Adjusting biaxial strain in the (0001) plane to reach a specified maximum zone-centre phonon frequency without LO shift in MoSe2 (P6_3/mmc)

For MoSe2 (P6_3/mmc), the biaxial strain in the (0001) plane is varied until the maximum zone-centre phonon frequency without LO shift comes to 352.53 cm⁻¹, within 0.50 cm⁻¹. The calculations use PBE+D3(BJ) in VASP 6.6.1. No settings other than -2, -1, 0, +1 and +2 % can be run.

Starting at 0 % gives 350.06 cm⁻¹. This is below the target. One run does not show which way to go, so a second run is made at -2 %. It gives 354.57 cm⁻¹. A straight line through the last two runs reaches the target at about -1.1 %. The nearest available setting is -1 %, which gives 352.48 cm⁻¹. This matches the target within tolerance. Three runs in total.